Which of 9 crystals of space group Pmma has a density of states near the Fermi level of 1.184 states/eV per atom within 0.030 states/eV per atom? The density of states near the Fermi level is calculated with PBEsol in the unnamed plane-wave code, one candidate at a time. Values of mean nearest-neighbour distance for all candidates, taken from earlier calculations, are as follows.

| candidate | mean nearest-neighbour distance (Å) |
|---|---|
| TiAu | 2.79 |
| NbPdSi2 | 2.53 |
| PtSi | 2.52 |
| VPt | 2.65 |
| RuW | 2.67 |
| TaMoN2 | 2.17 |
| NiMo | 2.57 |
| MnFe3 | 2.38 |
| TiPd | 2.71 |

Among crystals of space group Pmma, a larger mean nearest-neighbour distance has mostly gone with a higher density of states near the Fermi level in earlier results. The choice is guided by this.

TaMoN2 comes first and gives 0.434 states/eV per atom.

Since the result is too low, we turn to a larger mean nearest-neighbour distance and take NiMo (2.57 Å). It gives 0.893 states/eV per atom.

This is too low, so a crystal with a larger mean nearest-neighbour distance follows: TiPd (2.71 Å), which gives 1.178 states/eV per atom.

It is thus the crystal sought, identified after three runs.